Target: a band gap of 2.564 eV for AlGa3O6 (Cm), within 0.006 eV. The setting varied is strain along [010] under uniaxial stress, and the band gap is calculated with PBE using VASP. Only the following settings can be checked: -3.6, -2.4, -1.2 and 0 %.

The first run, at 0 %, gives 2.484 eV. Too low at the extreme setting means every candidate left lies on one side of it. The next run uses -2.4 % and returns 2.562 eV. Since this is within tolerance, the search ends after two runs.